Using PBEsol in VASP, I compute the electron affinity of one candidate after another among 13 films with (11-20) faces until one is at 4.64 eV to within 0.08 eV. Geometries: relaxed earlier with PBE, then kept fixed for these calculations. Earlier calculations give the following band gaps for the candidates:

```
candidate,crystal structure,film,band gap (eV)
CdZnS2(11-20),R3m,6.0 Å,2.0
BP(11-20),R-3m,8.1 Å,0.3
AlN(11-20),wurtzite,11.0 Å,2.9
CuAgBr2(11-20),R3m,8.4 Å,1.0
LiCl(11-20),wurtzite,13.7 Å,5.8
AlGa2As3(11-20),P3m1,8.1 Å,1.0
AlIn4Sb3As2(11-20),R3m,9.0 Å,0.7
ScInN2(11-20),R-3m,6.6 Å,0.3
YScInN3(11-20),P3m1,10.1 Å,1.0
AlGaSbAs(11-20),P3m1,4.2 Å,1.6
LiAlO2(11-20),R-3m,5.7 Å,3.5
SiGe(11-20),P-3m1,"7.9 Å, H-capped",1.4
Sc2Te2Se(11-20),P-6m2,4.4 Å,0.4
```

For films with (11-20) faces, earlier results suggest that when the band gap is larger, the electron affinity is mostly smaller. That guides my next pick.

1. Starting with CuAgBr2(11-20), I get an electron affinity of 4.32 eV.
2. Below target. Next candidate: Sc2Te2Se(11-20), band gap 0.4 eV, which is smaller. It gives 4.64 eV.

This is within tolerance, so the search ends here after two runs.